A worked example: screening crystals that contain niobium by mean nearest-neighbour distance

Among 13 crystals that contain niobium, we look for one whose mean nearest-neighbour distance comes to 2.6814 Å, allowing 0.0300 Å either way. We calculate the mean nearest-neighbour distance with PBE in CP2K, one crystal at a time. We already know the mean atomic mass of every candidate. It is shown in the table below.

| candidate | mean atomic mass (u) |
|---|---|
| NbVCO (P3m1) | 42.96 |
| ZrTi2NbSi8 (Amm2) | 42.05 |
| BaNb2Al2Pb3O12 (I4mm) | 59.53 |
| TiTaNbSi3 (I4mm) | 67.66 |
| NbMo2 (I4/mmm) | 94.94 |
| Hf3NbO8 (P-4m2) | 63.03 |
| Na3TaNb2O9 (Amm2) | 38.65 |
| Sc2TaNbN4O2 (Amm2) | 45.18 |
| Ti3NbSi4 (Pmmm) | 43.61 |
| TaNb2CN2 (Immm) | 67.80 |
| NbBiSe4 (Cm) | 102.96 |
| TiNbAl3RhRu4 (Amm2) | 72.89 |
| Nb3Ge4Sn (Pmm2) | 85.99 |

Earlier calculations on crystals that contain niobium show a trend that guides our choice: crystals of this kind with a higher mean atomic mass mostly have a larger mean nearest-neighbour distance.

First we take TiNbAl3RhRu4, for which the mean nearest-neighbour distance is 2.5884 Å. Too low. So the next pick has a higher mean atomic mass. NbMo2, with 94.94 u, gives 2.7641 Å. A straight line through the last two results puts the target at a mean atomic mass of about 84.56 u. Of the candidates left, Nb3Ge4Sn comes nearest, with 85.99 u, and it gives 2.6741 Å. We can stop here: this crystal meets the target of 2.6814 Å.